## A target volume per atom among crystals that contain lanthanum

The aim is a crystal with a volume per atom of 17.52 Å³, within 0.30 Å³, chosen from 9 crystals that contain lanthanum. Candidates are calculated one by one with PBE in VASP.

Each candidate comes with a known mean atomic mass, given in this table.

<table>
<tr><th>candidate</th><th>mean atomic mass (u)</th></tr>
<tr><td>LaCrGe3 (P6_3/mmc)</td><td>81.8</td></tr>
<tr><td>LaLuGa2O6 (P4/mmm)</td><td>54.9</td></tr>
<tr><td>La2Zn2CoRh (Pnma)</td><td>95.1</td></tr>
<tr><td>LaCr9Ge4 (I4/mcm)</td><td>64.1</td></tr>
<tr><td>LaTaSe4 (Cmc2_1)</td><td>106.0</td></tr>
<tr><td>KLaMoO4 (I4mm)</td><td>48.3</td></tr>
<tr><td>LaScTiSnO6 (F-43m)</td><td>44.6</td></tr>
<tr><td>La2YTi3O9 (P-3m1)</td><td>43.6</td></tr>
<tr><td>LaCoNiGe2 (P4/mmm)</td><td>80.4</td></tr>
</table>

Earlier results tell me that, for crystals that contain lanthanum, the volume per atom mostly follows the mean atomic mass. This guides which candidate I try next.

I start with LaCrGe3, whose volume per atom comes out at 19.23 Å³. Too high, then. I move to LaCoNiGe2, whose mean atomic mass is lower at 80.4 u, and get 17.52 Å³. This is near enough to 17.52 Å³, and I take this crystal as the one sought.